Maximum atomic spin moment of NbCrTe4 (single layer) as a function of biaxial strain in its plane

Task: find the biaxial strain in its plane that brings the maximum atomic spin moment of NbCrTe4 (single layer) to 2.65 μB (tolerance 0.01 μB). Method: PBE, program: GPAW 26.7.0. The calculations are restricted to the settings 0, +1, +2 and +4 %.

The first run, at 0 %, gives 2.51 μB.

The first run lies at a limit of the range, and its result is too low. Only one direction is left. The run at +1 % gives 2.54 μB.

A line through the last two points meets the target at about +4.7 %. The run at +4 %, the nearest setting, yields 2.64 μB.

This meets the target 2.65 μB within the tolerance. The search ends, having taken three runs.